At what biaxial strain in the (010) plane would the minimum direct gap of SeS2 (C2) reach 1.67 eV, within 0.02 eV? Calculations with PBE+D3(BJ) in the unnamed plane-wave code were used to find out. Only a fixed set of settings was available for the simulations: -2, -1, 0, +1 and +2 %.

The initial run was made at -2 % and gave 1.73 eV.

An extreme setting opened the search and produced a value above the target. The next step therefore went the only way left, to 0 %, where the result was 1.55 eV.

Drawing a straight line through the two latest results suggested about -1.3 %. The nearest setting, -1 %, gave 1.67 eV.

With that, the target of 1.67 eV was met, and the search stopped.

The table that follows records all the runs in the order they took place.

| strain (%) | minimum direct gap (eV) |
|---|---|
| -2 | 1.73 |
| 0 | 1.55 |
| -1 | 1.67 |